## Picking a crystal by its mean nearest-neighbour distance from crystals of four elements

The question is which of 14 crystals of four elements has a mean nearest-neighbour distance of 2.392 Å, to within 0.030 Å. To answer it, we calculate the mean nearest-neighbour distance candidate by candidate, using HSE06 in VASP 6.6.1.

The table below lists the mean atomic mass of each candidate, which we already know.

```
candidate	structure	mean atomic mass (u)
NaMg2AlSe4	I-42m	51.81
AlCdNO	Pmc2_1	42.35
RhIr3Sb4Se4	R3	123.54
Zn2GeSnAs4	I-4	77.72
AlCoNO	Pmc2_1	28.98
Li2CdSnS4	I-42m	46.66
GaInAsP	I-4m2	72.61
Zn2GePbP4	I-4	66.81
Mg2Al3GaO8	R-3m	23.38
Ca2SiSnP4	I-4	43.86
Mg2AlCuSe4	I-42m	56.88
GaInCu2Se4	I-4	78.44
CdGeAsP	Cc	72.73
In2AgAsSe2	I-4m2	95.06
```

We can use a trend seen in earlier results for crystals of four elements. Those with a higher mean atomic mass mostly have a larger mean nearest-neighbour distance, which tells us where to look.

1. For In2AgAsSe2, the first one we try, the mean nearest-neighbour distance is 2.634 Å.
2. We are above the target, which points to a lower mean atomic mass. The next candidate is Zn2GePbP4, with a mean atomic mass of 66.81 u, and it gives 2.385 Å.

We have found our crystal, so the search is finished.